Which of 10 crystals of space group Pm has a minimum direct gap of 2.145 eV, within 0.100 eV? We calculate the minimum direct gap one candidate at a time with r2SCAN in the unnamed code.

The candidates and their mean nearest-neighbour distances, known from earlier calculations, are listed below.

```
candidate    mean nearest-neighbour distance (Å)
TiSi2Ge3N8                                1.7817
Zr2As3S12N                                2.1039
PtPb3Te2Se2                               2.7552
Si5GeN8                                   1.7367
HfSi2Ge3N8                                1.7892
SnPb3Te2Se2                               2.9973
Mg2ZnCdSe4                                2.5254
Si4GePbN8                                 1.7656
Sc3AlN4                                   2.0313
ZrSi4GeN8                                 1.7586
```

The choice of candidates was guided by earlier results for crystals of space group Pm, in which a larger mean nearest-neighbour distance mostly came with a smaller minimum direct gap. Starting with SnPb3Te2Se2, the calculated minimum direct gap is 0.649 eV. To raise the result, we choose a crystal with a smaller mean nearest-neighbour distance, Mg2ZnCdSe4 at 2.5254 Å, which gives 2.149 eV. This crystal therefore meets the target of 2.145 eV, which completes the search after two runs.